Calculations with PBE in Quantum ESPRESSO 7.5 were made for one candidate after another, to find among 11 crystals that contain phosphorus one with a minimum direct gap of 0.8 eV within 0.1 eV.

The following table gives the formation energy of the candidates, as found in earlier calculations.

| candidate | structure | formation energy (eV/atom) |
|---|---|---|
| Ca3PI3 | Pm-3m | -1.496 |
| Ga5SbP4 | Imm2 | -0.339 |
| Ga7InAs3P5 | Cm | -0.365 |
| Al4As3P | Amm2 | -0.519 |
| BP | zinc blende | -0.428 |
| Al5In2As5P2 | R3m | -0.418 |
| GaB3Sb2P2 | R3m | 0.095 |
| Al2InP3 | Cmc2_1 | -0.501 |
| Al4SbAs2P | R3m | -0.402 |
| Sc2BeP2Te | P-6m2 | -0.801 |
| AlGa3P4 | P-4m2 | -0.480 |

Since earlier results for crystals that contain phosphorus had mostly paired a higher formation energy with a smaller minimum direct gap, this relation was used to pick the next candidate.

The first candidate, Ga5SbP4, gave a minimum direct gap of 0.5 eV.

The value lay below the target. Al2InP3, with a lower formation energy of -0.501 eV/atom, was calculated next and gave 1.9 eV.

A straight line through the last two results put the target at a formation energy of about -0.374 eV/atom. Of the remaining candidates, Ga7InAs3P5 (-0.365 eV/atom) came nearest and gave 0.8 eV.

This crystal met the tolerance, and the search stopped after three runs.